## Screening crystals that contain gallium for a chosen elastic constant C44

Here the question was which of 11 crystals that contain gallium reaches an elastic constant C44 of 23.4 GPa, to within 3.0 GPa. The candidates were done one after another with MACE-MPA-0+D3(BJ) in MACE. We already have the mean nearest-neighbour distance of each candidate from previous calculations. They are:

```json
[
  {"candidate": "BaLaGaO4 (I4mm)", "mean nearest-neighbour distance (Å)": 2.165},
  {"candidate": "Ga2GeS (I-42d)", "mean nearest-neighbour distance (Å)": 2.413},
  {"candidate": "GaInSb2 (P3m1)", "mean nearest-neighbour distance (Å)": 2.699},
  {"candidate": "Sc4GaN5 (R-3m)", "mean nearest-neighbour distance (Å)": 2.199},
  {"candidate": "GaAlSb2 (P3m1)", "mean nearest-neighbour distance (Å)": 2.654},
  {"candidate": "GaIn3Te2S2 (P3m1)", "mean nearest-neighbour distance (Å)": 2.635},
  {"candidate": "AlGaIn3As5 (R3m)", "mean nearest-neighbour distance (Å)": 2.529},
  {"candidate": "AlGaAu2O4 (R-3m)", "mean nearest-neighbour distance (Å)": 2.007},
  {"candidate": "GaAlN2 (P3m1)", "mean nearest-neighbour distance (Å)": 1.908},
  {"candidate": "GaIn4As5 (R3m)", "mean nearest-neighbour distance (Å)": 2.595},
  {"candidate": "Ga4CdSb4S (R3m)", "mean nearest-neighbour distance (Å)": 2.577}
]
```

A helpful pattern from earlier work on crystals that contain gallium is that those with a larger mean nearest-neighbour distance mostly have a lower elastic constant C44. We can use that to decide which candidate to try. The first candidate is Sc4GaN5, and its elastic constant C44 comes out at 131.2 GPa. That is too high, so the next candidate should have a larger mean nearest-neighbour distance: GaInSb2, with a mean nearest-neighbour distance of 2.699 Å. It gives 19.0 GPa. From a linear estimate based on the last two results, a mean nearest-neighbour distance of about 2.679 Å is needed. Among the remaining crystals GaAlSb2, at 2.654 Å, is nearest to that. It gives 22.6 GPa. That is close enough to 23.4 GPa, so the search stops with this crystal.